Finding the strain along [010] under uniaxial stress that gives Ge3PbO8 (C2/m) the minimum direct gap we want

The question here is at which strain along [010] under uniaxial stress the minimum direct gap of Ge3PbO8 (C2/m) reaches 1.97 eV, within 0.02 eV. We'll answer it with HSE06@PBE calculations in GPAW 26.7.0. The structures themselves were relaxed beforehand with r2SCAN. Keep in mind that the choices are -1.6, -0.8, 0, +0.8 and +1.6 %. We can't do a run at any other setting.

Our first run is at 0 %, and it comes out at 2.08 eV. We're over the target. To see which way things go, we try +1.6 %, and that gives 1.92 eV.

A straight line through the last two runs hits the target at about +1.10 %. The nearest setting we can use is +0.8 %, which gives 2.00 eV. At this point there's nothing left to try: +0.8 % and +1.6 % are neighbours, 1.97 eV lies between their results, and both are outside the tolerance. The nearer one is +0.8 %, giving 2.00 eV. A linear estimate places the target at about +1.10 %.